How the biaxial strain in the (001) plane was adjusted to set the density of SiGeSn2O8 (Immm)

In this example we wanted to know at which biaxial strain in the (001) plane the density of SiGeSn2O8 (Immm) reached 6.37 g/cm³, within 0.01 g/cm³. We answered this with rigid-ion Morse calculations in LAMMPS. We could only run calculations at -2.25, -1.5, -0.75 and 0 %, so we limited the search to these settings.

Our first run was at 0 %. It gave 6.23 g/cm³. At this point the value was too low. We knew that stretching a crystal usually lowers its density, so we chose -0.75 % as the next setting, on the side that this pointed to. It gave 6.30 g/cm³. A linear estimate from the last two runs put the target near -1.50 %. We used -1.5 %, the closest setting we could take, and obtained 6.38 g/cm³. This met the target of 6.37 g/cm³ within the tolerance, so we stopped.